### How the biaxial strain in the (001) plane controls the band gap of Ba2ZrTiO6 (Pmm2)

Calculations with PBEsol in GPAW 26.7.0 are used to find a biaxial strain in the (001) plane for Ba2ZrTiO6 (Pmm2). At that setting, the band gap should equal 2.385 eV within 0.005 eV. The crystal structures had been relaxed beforehand with PBE. Runs are possible at -2.25, -1.5, -0.75 and 0 %, and at no other setting.

The first setting is 0 %. It gives 2.284 eV. The value from the first run is too low. That run used the outermost setting, so nothing lies further in that direction. We therefore turn to -0.75 %, and obtain 2.314 eV. A straight line through the last two runs reaches the target at about -2.52 %. The nearest available setting is -2.25 %. It gives 2.383 eV. This is within the tolerance. No further run is needed.

The following table summarises the runs. The order is that in which they were carried out.

| strain (%) | band gap (eV) |
|---|---|
| 0 | 2.284 |
| -0.75 | 2.314 |
| -2.25 | 2.383 |